For GaAs (zinc blende), the pressure is sought that yields a volume per atom of 22.61 Å³, with a tolerance of 0.05 Å³. Answers are obtained from WC calculations carried out with SIESTA. In the present work, only the settings 0, 1, 2 and 3 GPa were accessible to calculation.

A first calculation is made at 0 GPa, giving 23.22 Å³. The value obtained so far is too high. Since pressure lowers the volume per atom, the next run used 2 GPa, which gave 22.58 Å³. The result agrees with the target of 22.61 Å³ within the tolerance, which concludes the search. The interpolated setting for exactly 22.61 Å³ is approximately 1.91 GPa.